Problem: find the biaxial strain in the (001) plane for which the volume per atom of SiGeO4 (Cmmm) is 8.940 Å³, within 0.030 Å³. Method: calculations with rigid-ion Morse, carried out in LAMMPS 22 Jul 2025. The available settings are -1.5, 0, +1.5 and +3 %, and no other values can be run.

At 0 %, the first calculation gives 8.868 Å³. The value so far is too low. Since stretching a crystal usually gives it more volume, the next setting to try is +3 %, which gives 9.227 Å³.

The results at 0 % and +3 % enclose the target. A run at +1.5 %, in between, gives 9.042 Å³. The search ends without a match. The results for 0 % and +1.5 %, which sit next to each other among the available settings, lie on either side of 8.940 Å³, and neither is within the tolerance. The best of them is 0 % with 8.868 Å³. A straight line between them meets the target near +0.6 %.